We searched for the biaxial strain in the (001) plane at which the in-plane stress of BaNaZrBiO6 (F-43m) equals 3.459 GPa to within 0.700 GPa. All runs used PBE as implemented in VASP. The calculations are limited to -2.4, -1.2, +1.2 and +2.4 %.

At -1.2 %, the first calculation gave -3.876 GPa.

So far the result is too low. It is known that more stretching needs more tensile stress. The search therefore moves to +1.2 %. There the value is 3.398 GPa. This meets the tolerance. In total, the search required two runs.